Calculations with MACE-MPA-0, run in MACE, are used here to find the pressure that brings the density of MgZnO2 (P3m1) to 4.28 g/cm³ within 0.02 g/cm³. Runs are possible at 0, 5, 10 and 15 GPa, and at no other settings.

Starting at 0 GPa, the calculation gives 4.12 g/cm³. It is well established that pressure raises the density. Given that the current value is too low, 10 GPa is the natural next choice, and it yields 4.41 g/cm³. Drawing a straight line through the last two results points to roughly 5.5 GPa. The closest setting on offer, 5 GPa, yields 4.27 g/cm³. This lands close enough to the target of 4.28 g/cm³, and the search stops there.